Using PBEsol in VASP, I looked for the share of Mg replaced by Ca at which the entropy at 298 K of Mg2Ge (antifluorite) equals 35.71 J/(K·mol of atoms) to within 0.10 J/(K·mol of atoms). I could only run the calculations at 0, 12.5, 50, 75 and 100 %, so the answer has to come from those settings.

I began with 100 %, which gives 35.90 J/(K·mol of atoms). At the edge of the available range, the first setting gives a value above the target. The search is thus restricted to one side. Setting 75 % is tried next and yields 35.65 J/(K·mol of atoms). This falls within the tolerance, and I stopped there. An interpolation between the runs suggests that exactly 35.71 J/(K·mol of atoms) is reached near 81.0 %.